### Worked example: choosing from crystals that contain selenium by mean nearest-neighbour distance

The task is to find, among 12 crystals that contain selenium, a crystal whose mean nearest-neighbour distance is 2.6118 Å within 0.0100 Å. Each candidate is calculated in turn with r2SCAN+rVV10, using VASP. The table lists the candidates together with their mean atomic masses, which are already known.

```
candidate          mean atomic mass (u)
Ga2SeS (R3m)                      62.62
W4Te7Se (Cm)                     142.29
Hf2Se3S (P-3m1)                  104.33
FeSe (rock salt)                  67.41
Na2Cu2TeSe (P4mm)                 63.27
VPt2Se6 (C2/m)                   101.66
CdSnTeSe (Pm)                    109.42
BSe (P-3m1)                       44.89
NbWSe3S (P3m1)                    90.95
ReWTeSe3 (P3m1)                  122.43
Ge5Sn3Se8 (Cm)                    84.44
W2Te3Se (P3m1)                   138.24
```

Among crystals that contain selenium, a higher mean atomic mass has mostly gone with a larger mean nearest-neighbour distance in earlier results, and this guides which candidate to try.

1. The search opens with CdSnTeSe, which gives 2.8801 Å.
2. To bring the value down, we move to Ge5Sn3Se8, whose mean atomic mass of 84.44 u is lower. Its result is 2.5894 Å.
3. From a linear estimate, a mean atomic mass of about 86.36 u should hit the target. Of the remaining crystals, NbWSe3S is closest at 90.95 u, and its result is 2.5248 Å.
4. The value for NbWSe3S lies further from the target than before. The mean atomic mass is evidently not all that counts, and we proceed. Since the value is too low, we choose VPt2Se6, with a higher mean atomic mass of 101.66 u, and obtain 2.5163 Å.
5. With VPt2Se6 the value has moved the wrong way, which shows that the mean atomic mass is not the only factor. We carry on with the search. Since the value is too low, we choose Hf2Se3S, with a higher mean atomic mass of 104.33 u, and obtain 2.6133 Å.

So this is the crystal we were seeking, and no further candidates need be examined.